Finding a target linear thermal expansion coefficient at 300 K within crystals with the Heusler structure

Among 13 crystals with the Heusler structure, I search for a linear thermal expansion coefficient at 300 K of 12.1 ×10⁻⁶/K within 0.2 ×10⁻⁶/K, using PBEsol in VASP for one candidate after another.

I list below the bulk modulus of each candidate, as known from earlier calculations.

\begin{tabular}{lr}
\hline
candidate & bulk modulus (GPa) \\
\hline
Al2CuRh & 170 \\
TiZnCu2 & 148 \\
LiIn2Rh & 105 \\
ZrCdAg2 & 119 \\
HfNi2Sn & 172 \\
ScGaCu2 & 120 \\
Sc2ZnCd & 80 \\
BeAlNi2 & 180 \\
TaInNi2 & 196 \\
V2RuW & 274 \\
MgZnAg2 & 93 \\
ScAlNi2 & 144 \\
HfAlPd2 & 174 \\
\hline
\end{tabular}

I chose candidates with this in mind: among crystals with the Heusler structure, earlier results show that the linear thermal expansion coefficient at 300 K is mostly smaller where the bulk modulus is higher.

Starting with ZrCdAg2, I obtain a linear thermal expansion coefficient at 300 K of 13.0 ×10⁻⁶/K. That is too high, so I take a crystal with a higher bulk modulus next: ScAlNi2, with 144 GPa. It gives 12.3 ×10⁻⁶/K. So this crystal is the one I was looking for, found after two runs.